The task is to find which of 12 crystals of three elements has a longitudinal speed of sound of 6.41 km/s, within 0.20 km/s. The longitudinal speed of sound is calculated for one candidate at a time, with PET-OMat-S in UPET.

What we know beforehand is the mean atomic mass of every candidate, listed here:

```
candidate  structure  mean atomic mass (u)
Si4PbC5         P3m1                 37.96
Si7Sn3C2          Cm                 48.06
Ru4AsP          P4mm                 85.03
Al6Cu2Ru       P-3m1                 43.34
Si4PbC5          I-4                 37.96
ErTiC4          Pmmm                 43.86
BaClF         P4/nmm                 63.93
Li2IBr        P4/mmm                 55.17
Si5SnC6           R3                 27.60
Al4P3N         P-43m                 26.86
ScInN2         P-3m1                 46.95
LiYGe         P6_3mc                 56.16
```

Within crystals of three elements, those with a higher mean atomic mass have in earlier results mostly shown a lower longitudinal speed of sound, so the mean atomic mass serves as a guide when choosing among the candidates. For the first candidate, LiYGe, the calculation gives 5.35 km/s. The result is too low, so we pick ScInN2, which has a lower mean atomic mass of 46.95 u. Its calculation gives 6.38 km/s. The search is thus finished after two runs, since this crystal is the one we set out to find.